This search goes through 12 crystals that contain palladium, calculating one shear modulus at a time with PET-OMat-S in UPET, until one comes within 2 GPa of 37 GPa.

We start from the volume per atom of each candidate, which earlier calculations have already provided:

```
candidate            volume per atom (Å³)
In2Co3Pd3Sb2 (Pmm2)                 17.63
Ti4Pd3PtGe4 (P-43m)                 17.70
AuPd3 (Cu3Au type)                  15.92
InPd4Bi (P-6m2)                     18.07
Al4AgPd (P4/mmm)                    18.49
MnNi5Pd6 (P4/mmm)                   13.16
Co3Ni3Pd (R3)                       11.50
Pd5PtSi3 (Amm2)                     14.53
EuPd2Ge2 (P4/nmm)                   19.65
InPd4 (P-6m2)                       16.67
CoPdSiGe (Pmn2_1)                   14.14
FeNiPdPt (Cmmm)                     13.63
```

The choice of candidate is guided by earlier results for crystals that contain palladium, in which a larger volume per atom mostly came with a lower shear modulus.

The first candidate is Co3Ni3Pd, with a shear modulus of 83 GPa. The value lies above the target. We therefore choose a crystal with a larger volume per atom, namely InPd4 (16.67 Å³), which gives 30 GPa. The linear estimate from the last two results is a volume per atom of about 15.99 Å³. The closest remaining candidate is AuPd3, with 15.92 Å³, and it yields 38 GPa. With a result this close to 37 GPa, this crystal is the answer, found after three runs.